This section searches for the biaxial strain in the (0001) plane that brings the density of states near the Fermi level of NiPd (P-3m1) to 1.948 states/eV per atom, within 0.007 states/eV per atom. All runs use PBEsol in VASP. The calculations are possible at -3, -2, -1 and 0 % and at no other setting.

The first run, at 0 %, gives 1.962 states/eV per atom.

I start at one end of the range, and the result is too high. This leaves settings on one side only. With −2 %, the value becomes 1.896 states/eV per atom.

With the target enclosed by the runs at −2 % and 0 %, we move to −1 % between them and find 1.944 states/eV per atom.

This lies within the tolerance of the target, so the search ends after three runs.

If we interpolate between the runs, we find that exactly 1.948 states/eV per atom lies at about −0.78 %.